Goal: a formation energy of -1.936 eV/atom, within 0.070 eV/atom, among 11 crystals that contain cadmium. Candidates are calculated singly with r2SCAN in VASP 6.6.1.

Previous calculations supply the volume per atom for all candidates. They are collected in the following table.

| candidate | structure | volume per atom (Å³) |
|---|---|---|
| GaCd2AgO4 | Ama2 | 15.025 |
| CdCu2SiTe4 | Aem2 | 28.092 |
| ZnCdSiGeO6 | Pc | 9.320 |
| Cd2Sn2BiSb3 | C2 | 35.725 |
| MgZn4CdO6 | Cm | 12.542 |
| CdHgTeS | R3m | 30.354 |
| Mg3Zn2CdO6 | Cm | 12.523 |
| Cd2Pb2TeSe2S | Pc | 27.347 |
| MgCd5O6 | P31m | 15.592 |
| Cd2Sn2TeSe2S | Pmm2 | 25.831 |
| Cd2HgTe2S | P3m1 | 31.987 |

Guide for the search: in earlier results for crystals that contain cadmium, a larger volume per atom mostly came with a higher formation energy.

For the first candidate, Cd2Sn2BiSb3, the result is -0.054 eV/atom.

This is too high, so the next candidate has a smaller volume per atom: MgZn4CdO6, at 12.542 Å³. It gives -1.758 eV/atom.

Linear estimate for the volume per atom: about 10.120 Å³. The nearest remaining candidate, ZnCdSiGeO6 at 9.320 Å³, gives -1.906 eV/atom.

Its value matches the target of -1.936 eV/atom within the tolerance, so this is the crystal we were looking for.